### Mean nearest-neighbour distance of GaIn3Se4 (I-42m) as a function of strain along [001] under uniaxial stress

Target: a mean nearest-neighbour distance of 2.666 Å ± 0.002 Å for GaIn3Se4 (I-42m), by adjusting the strain along [001] under uniaxial stress. Calculations: r2SCAN, GPAW. Runs are restricted to -1.5, -0.75, 0, +0.75 and +1.5 %, and no other settings can be requested.

At 0 %, the calculation gives 2.675 Å. So far the result is too high. It is known that stretching a crystal usually moves its atoms apart, so −1.5 % is the next setting to try. It gives 2.659 Å.

A straight line through the two latest runs hits the target near −0.84 %, so the next run is at −0.75 %. It gives 2.667 Å. This matches the target of 2.666 Å within tolerance. The search stops after three runs.